Calculations with Stillinger-Weber, done in LAMMPS, are used to find the share of Se replaced by S at which the density of CdHgTeSe (R3m) comes to 6.82 g/cm³, within a tolerance of 0.01 g/cm³. For reference, the available settings are 0, 33.3, 66.7 and 100 %, and no others.

The search starts at 100 %, with a result of 6.74 g/cm³. Since the first run already used the outermost setting and fell short, only one side of the range is left to try. With 33.3 %, the value comes out at 6.90 g/cm³. The last two points define a straight line that meets the target at about 67 %. At 66.7 %, the closest available setting, the value is 6.82 g/cm³. With this, the target of 6.82 g/cm³ is reached within the tolerance, and no further runs are needed.